## Finding the pressure that gives Al6Cu2Ir (P2/m) a target lattice parameter c

The target is a lattice parameter c of 6.77 Å (within 0.01 Å) for Al6Cu2Ir (P2/m). Calculations with PET-OMAD-S in UPET 0.3.1 locate the required pressure. Within this study, simulations are restricted to 0, 4, 8, 12 and 16 GPa.

A first calculation at 16 GPa returns 6.67 Å. Because pressure usually shortens the lattice parameters, a result that is too low points to 12 GPa as the next setting. This run gives 6.72 Å. The linear estimate from the last two runs is about 8.0 GPa. At 8 GPa, nearest to it, the result is 6.77 Å. This meets the target: at 8 GPa, the value is 6.77 Å, after three runs.

For reference, each run is given below in chronological order.

| pressure (GPa) | c (Å) |
|---|---|
| 16 | 6.67 |
| 12 | 6.72 |
| 8 | 6.77 |